The search covers 11 crystals that contain germanium for a Fermi velocity of 4.974 ×10⁵ m/s, within 0.200 ×10⁵ m/s. Each candidate is run separately with r2SCAN-L in VASP.

The mean atomic mass of each candidate is already known:

| candidate | structure | mean atomic mass (u) |
|---|---|---|
| TaGe | rock salt | 126.8 |
| MnCoRhGe | F-43m | 72.4 |
| Ni3Ge | Cu3Au type | 62.2 |
| MnCoPtGe | F-43m | 95.4 |
| Mo2SiGe | Cmmm | 73.2 |
| W2SiGe | Cmmm | 117.1 |
| CrCo2Ge | Heusler | 60.6 |
| MnCo2Ge | Heusler | 61.4 |
| Ta2SiGe | Cmmm | 115.7 |
| MnCoAuGe | F-43m | 95.9 |
| MnCoIrGe | F-43m | 94.7 |

The choice is guided by earlier results for crystals that contain germanium: a higher mean atomic mass has mostly come with a higher Fermi velocity.

First up is CrCo2Ge, at 2.558 ×10⁵ m/s.

To go up, the next choice is MnCoPtGe, whose mean atomic mass of 95.4 u is higher. It gives 5.314 ×10⁵ m/s.

A straight line through the two latest results reaches the target at a mean atomic mass of about 91.1 u. Next is MnCoIrGe, the closest left at 94.7 u, giving 5.977 ×10⁵ m/s.

MnCoIrGe breaks the rule of thumb and moves away from the target. Since mean atomic mass is not all that counts, the search goes on. To come down, the next choice is Mo2SiGe, whose mean atomic mass of 73.2 u is lower. It gives 5.008 ×10⁵ m/s.

With this result the search has found its crystal, after four runs.